The task is to find, among 10 films that contain iridium, one with a density of states near the Fermi level of 0.394 states/eV per atom within 0.040 states/eV per atom. The density of states near the Fermi level is calculated with LDA in VASP, candidate by candidate. Known mean nearest-neighbour distance of the candidates, from earlier calculations:

| candidate | crystal structure | film | mean nearest-neighbour distance (Å) |
|---|---|---|---|
| IrWO4(010) | Cmmm | 13.3 Å | 1.947 |
| IrRu(110) | – | 8 Å, Ir at the surface | 2.567 |
| PtIrGe2(100) | Pmn2_1 | 5.5 Å | 2.433 |
| MnIr(110) | P4/mmm | 3.7 Å | 2.567 |
| InIrBi(110) | half-Heusler | 6.8 Å | 2.719 |
| IrRu2Ge(110) | – | 8 Å, Ge at the surface | 2.647 |
| Pt2IrRuSi4(100) | – | 7 Å, Ru at the surface | 2.331 |
| AlIr(110) | CsCl type | 8.4 Å | 2.531 |
| IrMo(11-20) | WC type | 4.1 Å | 2.552 |
| Ba2IrO4(001) | I4/mmm | 19.6 Å | 2.184 |

For films that contain iridium, earlier results link a larger mean nearest-neighbour distance mostly to a higher density of states near the Fermi level. The next candidate is chosen accordingly.

Starting with Ba2IrO4(001), we obtain a density of states near the Fermi level of 0.492 states/eV per atom.

Too high. We move to a smaller mean nearest-neighbour distance and take IrWO4(010) (1.947 Å), which gives 0.355 states/eV per atom.

With the target, 0.394 states/eV per atom, met, this is the crystal sought. The search ends after two runs.